Among 12 crystals of space group R3m, a crystal with a volume per atom of 27.431 Å³, within 0.700 Å³, is sought. Calculations with rev-vdW-DF2 in VASP are carried out for one candidate after another. The following table gives the known mean atomic mass of each candidate.

```
candidate    mean atomic mass (u)
Ge2As2Te4S                     93
FeBiSbTe4                     128
Sc2GeTe2Se2                    82
BN                             12
RuSnN2                         62
LiPO3                          17
Si3GePb2C4                     62
NbSi6Ge2C5                     33
VS2                            38
Ga2AsBr                        74
Al2Ga3As2N3                    45
InTlGeI3Cl3                    98
```

For crystals of space group R3m, earlier results indicate that the mean atomic mass and the volume per atom mostly rise together. Candidates were therefore chosen on this basis. First, VS2 is calculated, giving a volume per atom of 16.538 Å³. A crystal with a higher mean atomic mass is required, as the last value is too low. Sc2GeTe2Se2, whose mean atomic mass is 82 u, yields 27.117 Å³. The target of 27.431 Å³ is matched within the tolerance by this crystal, and the search was closed after two runs.